Finding the biaxial strain in the (0001) plane that gives ZrAlNi (P-62m) a chosen volume per atom

The question here is at which biaxial strain in the (0001) plane the volume per atom of ZrAlNi (P-62m) reaches 15.524 Å³, within 0.007 Å³. I answered it with PBEsol calculations in VASP 6.6.1. The set of possible settings is -4.5, -3, -1.5 and 0 %, and no others can be run.

The search begins at −4.5 %. Here the result is 15.429 Å³. So far the result is too low. Since stretching a crystal usually gives it more volume, the next setting should be −3 %. The run with −3 % gives 15.496 Å³. The last step went the right way but not far enough. The next run is therefore at −1.5 %, further on. It gives 15.522 Å³. This is within the tolerance. The search is complete.